Calculations with PBEsol in VASP 6.6.1 serve to find the biaxial strain in the (010) plane that brings the mean nearest-neighbour distance of ScInCu2O4 (C2/m) to 1.9123 Å, to within 0.0020 Å. Calculations are available only at 0, +1, +2 and +3 %, so the answer must be chosen from these settings.

A first calculation at 0 % yields 1.9014 Å. The value so far is too low. Since stretching a crystal usually moves its atoms apart, the next run uses +1 %, which gives 1.9116 Å. With this result inside the tolerance, the search stops.